## Strain along [100] under uniaxial stress as a control of the volume per atom in Ti3Al8Mo (Imm2)

This section locates, by PBEsol calculations in VASP, the strain along [100] under uniaxial stress for which the volume per atom of Ti3Al8Mo (Imm2) equals 15.36 Å³ within 0.01 Å³. Calculations are available only at -3, -2, -1 and 0 %.

A first run at -3 % returns 15.22 Å³. It is known that stretching a crystal usually gives it more volume. As the result was too low, the search moved to -2 % and obtained 15.27 Å³. The linear estimate from the last two runs places the target near -0.2 %. We run at 0 %, the closest available setting, and obtain 15.36 Å³. With this, the search for 15.36 Å³ is complete after three runs.

The following table summarizes all runs in the order in which they were carried out.

| strain (%) | volume per atom (Å³) |
|---|---|
| -3 | 15.22 |
| -2 | 15.27 |
| 0 | 15.36 |